### Setting the entropy at 298 K of La2SO2 (P-3m1) through the pressure

For La2SO2 (P-3m1), an entropy at 298 K of 26.30 J/(K·mol of atoms) is wanted, within 0.20 J/(K·mol of atoms). The pressure that gives it is found from PBEsol calculations in VASP 6.6.1. Runs are possible only at 0, 4, 8 and 16 GPa.

First, 4 GPa is tried. It gives 25.27 J/(K·mol of atoms).
The value is too low. Which way to go cannot be told from one run. A second run at 8 GPa gives 24.39 J/(K·mol of atoms).
A straight line through the last two results points to about -0.7 GPa. The closest available setting, 0 GPa, gives 26.36 J/(K·mol of atoms).
This is within the tolerance, and the search ends.

The runs are collected in the table below. They are given in the order in which they were carried out.

```
pressure (GPa)  entropy at 298 K (J/(K·mol of atoms))
4                                               25.27
8                                               24.39
0                                               26.36
```